At what biaxial strain in the (0001) plane does the density of VN (wurtzite) come to 4.963 g/cm³, within 0.004 g/cm³? This is answered by calculations with PBE, carried out in VASP. The data set contains runs for 0, +0.5, +1 and +1.5 %, and for no other settings.

The search starts at 0 %, where the result is 5.022 g/cm³.

We know that stretching a crystal usually lowers its density. With the value so far too high, the next run is placed at +1 %. It gives 4.963 g/cm³.

This meets the target of 4.963 g/cm³ within the tolerance. The search took two runs in total.